We search 13 crystals that contain palladium for a density of 8.2 g/cm³, within 0.3 g/cm³, calculating one candidate after another with PBE in VASP.

Listed below is the known mean atomic mass for each of the candidates.

```
candidate          structure  mean atomic mass (u)
K3Pd              Cu3Au type                  55.9
ZrPdSi4               P6/mmm                  51.7
Zr2PdSi4Ge             I-42m                  59.2
PdGe2                   R-3m                  83.9
AgPd2               fluorite                 106.9
KMgPd3      cubic perovskite                  76.5
PdIr3B                 Pm-3m                 138.8
Al4Ni3Pd              P4/mmm                  48.8
LiNi3Pd                Pm-3m                  57.9
PdSb3             Cu3Au type                 117.9
Pd4Os                 P6/mmm                 123.2
PdB4                   Im-3m                  29.9
NaPd                    Cmcm                  64.7
```

Earlier results for crystals that contain palladium show that those with a higher mean atomic mass mostly have a higher density. We use this to choose the next candidate.

First up is Zr2PdSi4Ge, which gives 6.0 g/cm³. That is too low, so the next pick has a higher mean atomic mass: PdGe2, at 83.9 u. It gives 8.0 g/cm³. That is close enough to 8.2 g/cm³. This crystal is the answer, and the search took two runs.